Finding a crystal with a target density among crystals of two elements

The task is to find, among 16 crystals of two elements, a crystal with a density of 4.5 g/cm³ within 0.5 g/cm³. We calculate one candidate after another with r2SCAN, using GPAW.

We already know the mean atomic mass of all candidates, as the following table shows.

```json
[
  {"candidate": "TiRh", "structure": "P4/mmm", "mean atomic mass (u)": 75},
  {"candidate": "ZrCd3", "structure": "Cu3Au type", "mean atomic mass (u)": 107},
  {"candidate": "Ta3As5", "structure": "P4/mmm", "mean atomic mass (u)": 115},
  {"candidate": "GePb7", "structure": "P-43m", "mean atomic mass (u)": 190},
  {"candidate": "GaPd", "structure": "CsCl type", "mean atomic mass (u)": 88},
  {"candidate": "Pt2Mo", "structure": "Immm", "mean atomic mass (u)": 162},
  {"candidate": "KHg2", "structure": "Imma", "mean atomic mass (u)": 147},
  {"candidate": "KW", "structure": "CsCl type", "mean atomic mass (u)": 111},
  {"candidate": "ZnIn", "structure": "CsCl type", "mean atomic mass (u)": 90},
  {"candidate": "YTe", "structure": "WC type", "mean atomic mass (u)": 108},
  {"candidate": "SiC3", "structure": "Cc", "mean atomic mass (u)": 16},
  {"candidate": "Be5Pd", "structure": "F-43m", "mean atomic mass (u)": 25},
  {"candidate": "AlN", "structure": "P6_3/mmc", "mean atomic mass (u)": 20},
  {"candidate": "Si11Ge", "structure": "C2", "mean atomic mass (u)": 32},
  {"candidate": "CuIr", "structure": "P4/mmm", "mean atomic mass (u)": 128},
  {"candidate": "Ti3Sn", "structure": "P6_3/mmc", "mean atomic mass (u)": 66}
]
```

Earlier results for crystals of two elements show that those with a higher mean atomic mass mostly have a higher density. I use this to guide the choice. For the first candidate, ZnIn, we obtain 7.3 g/cm³. With the result above the target, we turn to a lower mean atomic mass. The candidate TiRh has a mean atomic mass of 75 u and gives 8.4 g/cm³. The rule of thumb fails for TiRh, whose result lies further from the target. Clearly the mean atomic mass does not tell the whole story, and the search goes on. Because the result is too high, we move to a lower mean atomic mass and choose Be5Pd (25 u). Its result is 4.7 g/cm³. That is close enough to 4.5 g/cm³, and the search ends with this crystal.